Finding the thickness of a film with (100) faces that gives InTlS2 (I4/mcm) a set minimum direct gap

For InTlS2 (I4/mcm), we search for the thickness of a film with (100) faces that brings the minimum direct gap to 0.86 eV. A result within 0.03 eV counts as a match. The method is PBEsol, and the program is the unnamed code. The runs are limited to 3.9, 7.7, 11.6 and 15.5 Å.

The first result, at 3.9 Å, is 1.49 eV. The search started at one end of the range, and the result was too high. That leaves only the settings on one side. I chose 11.6 Å for the next run. The result was 0.95 eV. The result moved toward the target but fell short. We take a further step, to 15.5 Å, and get 0.87 eV. This result is within the tolerance. The search took three runs in total.